Finding the strain along [001] under uniaxial stress at which GaNi2Bi (Pmn2_1) reaches a given transverse strain

Problem: find the strain along [001] under uniaxial stress for which the transverse strain of GaNi2Bi (Pmn2_1) equals 0.258 % within a tolerance of 0.060 %. Calculations use PBE in SIESTA. Consider only -1.5, -0.75, +0.75 and +1.5 %, since runs at any other setting are not possible here.

Start with +0.75 %. The result is -0.281 %.
With the value too low, the next setting is chosen on the side indicated by the fact that a crystal that is stretched in one direction usually shrinks across it. This is -0.75 %, and the result is 0.277 %.
The tolerance is satisfied, and the search is complete.
Interpolated between the runs, the setting for exactly 0.258 % is about -0.699 %.